Question: at which biaxial strain in the (001) plane does the maximum zone-centre phonon frequency without LO shift of SiGe (zinc blende) reach 403.24 cm⁻¹, within 0.50 cm⁻¹? Calculations with PBE in CP2K answer it. Runs are available only at -1, -0.5, 0, +0.5 and +1 %.

Run 1 at 0 % gives 397.40 cm⁻¹. The result is too low. One point does not give a direction. So the next run is at -0.5 %, giving 400.30 cm⁻¹.

A straight line through the last two runs reaches the target at about -1.01 %. The nearest setting available is -1 %. It gives 403.15 cm⁻¹. That is close enough to 403.24 cm⁻¹. Search done after three runs.

The table below gives every run described above, in order.

```
strain (%),"max. phonon at Γ, no LO shift (cm⁻¹)"
0,397.40
-0.5,400.30
-1,403.15
```